## The minimum direct gap of crystals of space group P3m1 that contain carbon and the selection of a candidate

This section seeks, among 9 crystals of space group P3m1 that contain carbon, one whose minimum direct gap is 0.8 eV within 0.1 eV. Each candidate is calculated in turn with optB88-vdW in CP2K 2026.2. Structural relaxation had already been done with PBEsol, and the calculations use those structures.

The following table gives the known mean atomic mass of every candidate.

```
candidate  mean atomic mass (u)
Si4GeC5                    24.5
SiC                        20.0
Si4SnC5                    29.1
ZrSiC2                     35.8
HfSi4C5                    35.1
HfSi5C6                    32.6
ZrSi5C6                    25.3
TiSi5C6                    21.7
Si5GeC6                    23.8
```

Earlier results for crystals of space group P3m1 that contain carbon show that those with a higher mean atomic mass mostly have a smaller minimum direct gap. This guides the choice among the candidates. The first candidate is HfSi5C6, with a minimum direct gap of 1.2 eV. Since the value is too high, a crystal with a higher mean atomic mass is chosen next. This is HfSi4C5, with 35.1 u, and it gives 1.1 eV. With the value too high, ZrSiC2 follows, having a higher mean atomic mass of 35.8 u. It gives 0.8 eV. This crystal is therefore the one that was sought.